I looked for the biaxial strain in the (001) plane at which the volume per atom of Ga3AlAs4 (P-43m) reaches 23.718 Å³, within 0.040 Å³, by calculating it with GFN1-xTB in tblite. Only -1.2, 0, +1.2 and +2.4 % can be used as settings.

Starting at 0 %, I obtain 23.403 Å³.

The value so far is too low. Since stretching a crystal usually gives it more volume, I moved to +1.2 %, which gave 23.695 Å³. This falls within the tolerance, which ends the search after two runs.